Which of 10 point defects in crystals that contain molybdenum has a change in volume per atom of 3.1 %, within 0.2 %? To find out, the change in volume per atom is calculated with rev-vdW-DF2 in CP2K for one candidate at a time.

We begin from the distance to the site's neighbours of the candidates, taken from earlier calculations and given in the table that follows.

```json
[
  {"candidate": "WMo3Te4Se4", "crystal structure": "P-6m2", "defect": "25% Bi", "mean distance to neighbours (Å)": 2.9977},
  {"candidate": "TaWMo2Se8", "crystal structure": "Pmm2", "defect": "I-doped, cell of 24 atoms", "mean distance to neighbours (Å)": 2.7908},
  {"candidate": "TaMo3Se2S6", "crystal structure": "Pm", "defect": "16.7% As", "mean distance to neighbours (Å)": 2.6107},
  {"candidate": "WMoTe4", "crystal structure": "P-3m1", "defect": "12.5% P", "mean distance to neighbours (Å)": 2.4461},
  {"candidate": "MoSeS", "crystal structure": "P6_3mc", "defect": "P-doped, +1.5% biaxial strain in the (0001) plane, cell of 24 atoms", "mean distance to neighbours (Å)": 2.4176},
  {"candidate": "WMoSe3S", "crystal structure": "P3m1", "defect": "25% Bi", "mean distance to neighbours (Å)": 2.8859},
  {"candidate": "WMoTe2Se2", "crystal structure": "P-6m2", "defect": "S-doped, cell of 24 atoms", "mean distance to neighbours (Å)": 2.4038},
  {"candidate": "TaMo3S8", "crystal structure": "Pmm2", "defect": "Br-doped, cell of 24 atoms", "mean distance to neighbours (Å)": 2.6324},
  {"candidate": "Pt2WMo", "crystal structure": "Pmm2", "defect": "25% Au", "mean distance to neighbours (Å)": 2.8106},
  {"candidate": "PtMoTe4", "crystal structure": "P-6m2", "defect": "Nb-doped, cell of 24 atoms", "mean distance to neighbours (Å)": 2.8275}
]
```

For point defects in crystals that contain molybdenum, earlier results indicate that the change in volume per atom is mostly larger where the distance to the site's neighbours is larger. The choice of candidates follows this trend. Our first calculation is for Br-doped TaMo3S8, and the result is 1.4 %. Since the value is too low, we choose I-doped TaWMo2Se8, which has a larger distance to the site's neighbours of 2.7908 Å. The calculation yields 0.4 %. Contrary to the rule of thumb, I-doped TaWMo2Se8 takes us further from the target. The distance to the site's neighbours evidently does not decide the matter alone, and we continue. To raise the value, the next candidate is WMo3Te4Se4 with 25% Bi, with a larger distance to the site's neighbours, namely 2.9977 Å. Its result is 3.1 %. This value lies within the tolerance of the target, so this crystal is the one we were looking for.